The task is to find, among 13 crystals that contain palladium, one with a density of 5.0 g/cm³ within 0.3 g/cm³. Each candidate is calculated in turn with r2SCAN in VASP 6.6.1. The mean atomic mass of each candidate is already known:

```
candidate   structure  mean atomic mass (u)
Al3Pd4Sn           R3                    78
VPdPt            Pmmn                   117
NiPdSi2          Pmmn                    55
CoPdGe         P4/nmm                    79
LaPd2Sb2       P4/nmm                   119
NiPdSi2          P2_1                    55
Cd3PdN          Pm-3m                    92
Cs2PdI6        I4/mmm                   126
Y3Al3NiPd2        P-6                    69
PdF3             R-3c                    41
Lu2Pd2Sn       P4/mbm                   136
CrPdO2           C2/m                    48
Au3Pd3Sn2        Pmm2                   143
```

Since earlier results for crystals that contain palladium mostly pair a higher mean atomic mass with a higher density, this trend directs the search.

First comes LaPd2Sb2. Its density is 8.6 g/cm³. Too high. Next is Al3Pd4Sn, chosen for its lower mean atomic mass of 78 u, and it gives 8.4 g/cm³. Above the target: a lower mean atomic mass is needed, and PdF3, at 41 u, gives 5.2 g/cm³. Here the crystal meets the target of 5.0 g/cm³, and no further candidates need checking.